At which biaxial strain in the (0001) plane would the mean nearest-neighbour distance of Hf2Ti2AlN3 (P6_3/mmc) come to 2.2366 Å, within 0.0020 Å? This was determined by PBE calculations in VASP. Calculations could be carried out only at -2, -1, 0, +1 and +2 %.

The search began at 0 %, which gave 2.2559 Å. The current value was too high, and stretching a crystal usually moves its atoms apart. Accordingly, -2 % was chosen as the next setting. Its run gave 2.2376 Å. The result lay close enough to the target of 2.2366 Å, so the search stopped here.